Goal: a Debye temperature of 779.21 K, with a tolerance of 20.00 K. Candidates: 12 crystals that contain molybdenum. Method: PET-OMAD-S in UPET, one crystal per run.

Candidates with their known mean atomic mass:

| candidate | structure | mean atomic mass (u) |
|---|---|---|
| Ta5W4Mo | P4/mmm | 173.61 |
| ScTaMo2 | P2/m | 104.45 |
| Ta2WMo2 | C2/m | 147.53 |
| Ta3Mo3C4N2 | P2 | 75.56 |
| Ti2WMoSi8 | C222 | 50.02 |
| AlRh2Mo | P4/mmm | 82.19 |
| TaMoC2 | P-3m1 | 75.23 |
| MoAs | I4_1md | 85.44 |
| BaWMoPbO8 | I-4 | 62.69 |
| AlMo3C2 | P6_3/mmc | 56.48 |
| NbMoB4 | Immm | 38.68 |
| Al2W3Mo3 | R32 | 111.67 |

In earlier results on crystals that contain molybdenum, mean atomic masses and Debye temperatures mostly move in opposite directions: a higher mean atomic mass, a lower Debye temperature. That guides the choice.

1. MoAs comes first, with a Debye temperature of 368.84 K.
2. The last result is below the target, so the search moves to a lower mean atomic mass. Ti2WMoSi8, with 50.02 u, gives 608.05 K.
3. Below target, so NbMoB4 is chosen for its lower mean atomic mass of 38.68 u. It yields 789.92 K.

The search ends here, after three runs. This crystal is the one sought.